I went looking among 8 crystals that contain nitrogen for one with a minimum direct gap of 1.46 eV (tolerance 0.05 eV), running SIESTA with WC on one candidate after another. The crystal structures I started from were relaxed with PBE. These are the candidates, each with its known mean atomic mass:

```
candidate,mean atomic mass (u)
Sc2Al3BN6 (Cm),22
Ti2SiN4 (I-42d),26
Zr2SiN4 (I-42d),38
YScAlN3 (P2_1),34
Hf2SiN4 (I-42d),63
Si2PbN4 (Pm),46
YSc3In2N6 (Cm),45
AlGa2N3 (P-3m1),35
```

I chose with one rule in mind: for crystals that contain nitrogen, earlier results show the mean atomic mass and the minimum direct gap mostly move in opposite directions, so a higher mean atomic mass points to a smaller minimum direct gap. I started with Sc2Al3BN6, whose minimum direct gap came out at 2.59 eV. That was too high. I tried YSc3In2N6 next, with a mean atomic mass of 45 u, which is higher, and found 0.95 eV. Following a straight line through the last two results, the target lies at a mean atomic mass of about 38 u. The nearest crystal left is Zr2SiN4 (38 u), and its result was 1.45 eV. That makes this the crystal I was after, matching 1.46 eV closely enough.